This memo tracks a search over 11 crystals that contain titanium. Target formation energy: -1.59 eV/atom, within 0.06 eV/atom. Runs use PBE in CP2K, one crystal at a time. The table lists the volume per atom for each candidate, from earlier calculations.

| candidate | volume per atom (Å³) |
|---|---|
| Ti2GaSeS2 (C2) | 17.22 |
| HfTi2TaN4 (P3m1) | 10.39 |
| TiWO4 (Pnc2) | 10.94 |
| Ti3Co3SiGe2 (P-6) | 13.55 |
| TiSnPb2O6 (I4/m) | 13.44 |
| Ti2V2PdSi3 (Pm) | 14.78 |
| ZrHf4TiN4 (Pm) | 13.58 |
| HfTiSi2Ge2 (P2) | 16.30 |
| HfTiV2Si4 (Pm) | 14.66 |
| TiTaSi2 (R-3m) | 16.68 |
| TiAlCoMo (Pmmm) | 14.11 |

The choice follows a trend seen in earlier results. For crystals that contain titanium, those with a larger volume per atom mostly have a higher formation energy.

1. HfTiSi2Ge2 is calculated first and gives -0.45 eV/atom.
2. The result is above target. We move to a smaller volume per atom and pick Ti3Co3SiGe2 (13.55 Å³). Result: -0.60 eV/atom.
3. Too high. Next is a crystal with a smaller volume per atom: HfTi2TaN4, at 10.39 Å³. It gives -1.60 eV/atom.

This is the crystal in question, and the search is done.